We now use VASP and PBE0 to find out at what biaxial strain in the (001) plane the band gap of TiPtSi (half-Heusler) comes to 2.31 eV, allowing a tolerance of 0.01 eV. These calculations start from crystal structures that had been relaxed with another method, namely PBE. Each calculation has to use one of the settings listed here: -2.4, -1.6, -0.8 and 0 %.

At -1.6 %, the first run comes out at 2.26 eV. Too low, then. One run alone does not show the direction, so we also run at -0.8 %, which gives 2.32 eV. That falls within the tolerance, and the search is complete.